**The density of VAsO5 (P-1) as a function of biaxial strain in the (001) plane**

To pin down the biaxial strain in the (001) plane at which VAsO5 (P-1) had a density of 3.00 g/cm³, within 0.01 g/cm³, a series of vdW-DF2 runs was made in SIESTA. Only a fixed set of settings was available for the simulations: 0, +1, +2 and +3 %.

Starting at 0 %, the calculation returned 3.10 g/cm³.
With the current value too high, the search drew on a basic fact: stretching a crystal usually lowers its density. Following it, the next run was made at +1 % and gave 3.05 g/cm³.
A linear estimate from the last two runs put the target near +2.0 %, so the run was made at +2 %, the closest setting available. It gave 3.00 g/cm³.
That settled it. The result lay within the tolerance, and three runs had been enough.